I looked for the strain along [001] under uniaxial stress at which the uniaxial stress of Zr2CoCu (Pm) reaches 0.54 GPa, within 0.04 GPa, by calculating it with PBEsol in SIESTA 5.4.2. Only -1.5, -0.75, +0.75 and +1.5 % can be used as settings.

The first run, at -1.5 %, gives -0.30 GPa. At this point the result was too low. It is known that more stretching needs more tensile stress, so the next run used -0.75 % and gave -0.23 GPa.

That moved the result toward the target without reaching it, so the next run was further along, at +0.75 %. It yields 0.22 GPa. Drawing a straight line through the two most recent results puts the target at roughly +1.82 %. The nearest setting I can use is +1.5 %. It gives 0.55 GPa. The value is within the tolerance, so the search was complete after four runs.

I summarize every run from this section in the following table, in the order in which it was made.

| strain (%) | uniaxial stress (GPa) |
|---|---|
| -1.5 | -0.30 |
| -0.75 | -0.23 |
| 0.75 | 0.22 |
| 1.5 | 0.55 |